The aim is to find, among 11 crystals of three elements, a crystal whose density is 12.06 g/cm³ to within 0.20 g/cm³. Candidates were calculated one after another using PBEsol in CP2K 2026.2.

The known mean atomic masses of the candidates are as follows.

```
candidate,mean atomic mass (u)
Ru2SiGe (Pmn2_1),75.7
LiWO3 (cubic perovskite),47.8
In5AsP4 (R3m),77.3
TeSeO6 (R-3),37.8
GaIn5As6 (Pmm2),91.1
Ag3PTe4 (I-42m),108.1
AlGa4P5 (Imm2),46.1
LuPtSb (half-Heusler),163.9
GePb3C2 (C222_1),119.7
Pd3PtSi8 (Pm-3m),61.6
Al2GaP3 (I-4m2),36.1
```

Earlier results for crystals of three elements show that those with a higher mean atomic mass mostly have a higher density. This tendency guides the choice of the next candidate. A first calculation on GePb3C2 yields 8.69 g/cm³. As the result falls short of the target, the search moves to a higher mean atomic mass. The next candidate, LuPtSb (163.9 u), yields 11.97 g/cm³. The result falls within the tolerance, so this crystal is the one that was looked for, and the search ends after two runs.